Elastic constant C12 across crystals of space group I-42m that contain sulfur

The aim is an elastic constant C12 of 86.83 GPa, within 2.00 GPa, among 12 crystals of space group I-42m that contain sulfur. Each candidate gets its own SevenNet-0 calculation in SevenNet. The table below collects the volume per atom of each candidate, known from previous calculations.

| candidate | volume per atom (Å³) |
|---|---|
| ZrHf2TiS8 | 20.12 |
| ZnAg2SiS4 | 21.35 |
| Mg2GaCuS4 | 21.04 |
| Zr3HfS8 | 20.70 |
| Li2CdSnS4 | 23.28 |
| ZnAg2GeS4 | 22.13 |
| Zn2InAgS4 | 22.62 |
| ZnCu2PbS4 | 21.24 |
| Mg2GaAgS4 | 22.70 |
| Zn2GaAgS4 | 21.18 |
| ZnAg2PbS4 | 24.34 |
| HfZnCu2S4 | 20.21 |

Previous data on crystals of space group I-42m that contain sulfur link a larger volume per atom to a lower elastic constant C12 in most cases, and that steers which candidate comes next.

The search starts with ZnAg2SiS4, whose elastic constant C12 comes out at 43.71 GPa. Too low. Next is HfZnCu2S4, which has a smaller volume per atom (20.21 Å³), giving 66.03 GPa. Since this falls short, a candidate with a smaller volume per atom is chosen: ZrHf2TiS8 (20.12 Å³), which returns 87.65 GPa. Close enough to 86.83 GPa. This crystal is the one, found after three runs.